Pressure as a route to a target mean nearest-neighbour distance in CoAg (R-3m)

Task: find the pressure that gives CoAg (R-3m) a mean nearest-neighbour distance of 2.655 Å, within 0.003 Å. The answer comes from PBE calculations done in VASP. The search is limited to the settings 0, 3, 6, 9 and 12 GPa, since runs are possible there and nowhere else.

A first run at 6 GPa gives 2.683 Å.

The current result is too high, and pressure usually brings the atoms closer together. The search therefore continues with 9 GPa, which gives 2.668 Å.

A linear estimate from the last two runs points to about 11.6 GPa. The closest setting on offer is 12 GPa. It gives 2.655 Å.

That lies within the tolerance around the target of 2.655 Å. The search stops here.

The runs above are gathered in one table, in the order of calculation.

```
pressure (GPa)  mean nearest-neighbour distance (Å)
6                                             2.683
9                                             2.668
12                                            2.655
```